Search among 13 films with (11-20) faces for an electron affinity of 4.11 eV, within 0.08 eV. Each electron affinity is calculated separately, with LDA in GPAW. The geometries come from an earlier relaxation with PBEsol. Below is the band gap for each candidate, taken from earlier calculations.

| candidate | crystal structure | film | band gap (eV) |
|---|---|---|---|
| Cd3TeSe2(11-20) | P3m1 | 8.8 Å | 1.20 |
| In2PN(11-20) | R3m | 5.7 Å | 0.38 |
| In2AsP(11-20) | R3m | 8.5 Å | 0.96 |
| Hg2AsI(11-20) | R3m | 9.0 Å | 1.29 |
| GaCuS2(11-20) | P3m1 | 7.5 Å | 0.99 |
| Cd2HgTe2Se(11-20) | P3m1 | 9.0 Å | 1.00 |
| Li2NbBiO6(11-20) | R-3 | 5.2 Å | 1.10 |
| Al2SbAs(11-20) | P3m1 | 8.4 Å | 1.27 |
| ZnCdSe2(11-20) | P3m1 | 8.3 Å | 1.70 |
| TaAgO3(11-20) | R-3c | 5.5 Å | 2.08 |
| Al2GaAs3(11-20) | P3m1 | 8.0 Å | 1.05 |
| Sc2Al3B5N10(11-20) | – | 7 Å, Sc at the surface | 1.85 |
| Sc2Al3Ga5N10(11-20) | – | 8 Å, Sc at the surface | 2.11 |

In films with (11-20) faces, the electron affinity is mostly smaller where the band gap is larger. Earlier results show this, and we use it to choose. In2PN(11-20) is calculated first. It gives 4.77 eV. Since the result is too high, the next candidate has a larger band gap. This is In2AsP(11-20), with 0.96 eV. Its result: 4.29 eV. From the last two results, a straight line gives a band gap of about 1.18 eV. The candidate Cd3TeSe2(11-20), at 1.20 eV, is nearest. It gives 4.52 eV. The result for Cd3TeSe2(11-20) moved away from the target. This goes against the rule of thumb. So the band gap is not all that counts. The search goes on. Since the result is too high, the next candidate has a larger band gap. This is Hg2AsI(11-20), with 1.29 eV. Its result: 4.11 eV. This crystal matches the target 4.11 eV. The search stops after four runs.